The aim here is to find the biaxial strain in the (0001) plane that gives ScN (P6_3/mmc) a volume per atom of 13.35 Å³, within 0.03 Å³. I ran the calculations with optB88-vdW in CP2K 2026.2. The settings are limited to -1.5, -0.75, 0, +0.75 and +1.5 %, so any run has to use one of them.

I started at 0 %, which gave 13.45 Å³. The current value is too high. Stretching a crystal usually gives it more volume, so I chose −0.75 % as the next setting. It gave 13.30 Å³. This search ended without a match. −0.75 % and 0 % are next to each other among the available settings, and their results enclose 13.35 Å³, yet both fall outside the tolerance. I record −0.75 % as the closest, with 13.30 Å³. Interpolating linearly between them puts the target at about −0.50 %.